## Setting the density of Bi3Te2Se (P3m1) by strain along [1-100] under uniaxial stress

Using CP2K 2026.2 at the LDA level, we searched for the strain along [1-100] under uniaxial stress giving Bi3Te2Se (P3m1) a density of 8.500 g/cm³, within 0.006 g/cm³. We can carry out calculations at -4.5, -3, -1.5 and 0 %, and at no other settings.

Starting at 0 %, we obtain 8.458 g/cm³. At this stage the value is too low. Given that stretching a crystal usually lowers its density, the next setting is -3 %, at 8.543 g/cm³. The last two points, joined by a straight line, meet the target at about -1.5 %. We used -1.5 %, the nearest setting, which gives 8.502 g/cm³. This is close enough to 8.500 g/cm³, and the search ends after three runs.